The aim is to find, by calculation with PBEsol in VASP 6.6.1, the biaxial strain in the (0001) plane for which the mean nearest-neighbour distance of Ca3LiMgB3N6 (R-3m) equals 1.7286 Å within 0.0007 Å. Calculations are available at 0, +1.2, +2.4 and +3.6 % and at no other settings.

The first run, at 0 %, gives 1.7191 Å.

So far the result is too low. It is known that stretching a crystal usually moves its atoms apart, and this points the search toward +2.4 %. The value there is 1.7273 Å.

Moving the same way as before, but further, the next run at +3.6 % gives 1.7306 Å.

For the target of 1.7286 Å, the search ends without a match. The adjacent settings +2.4 % and +3.6 % fall on either side of it, neither within the tolerance. Closest is +2.4 %, at 1.7273 Å, and a straight line between the two results meets the target near +2.9 %.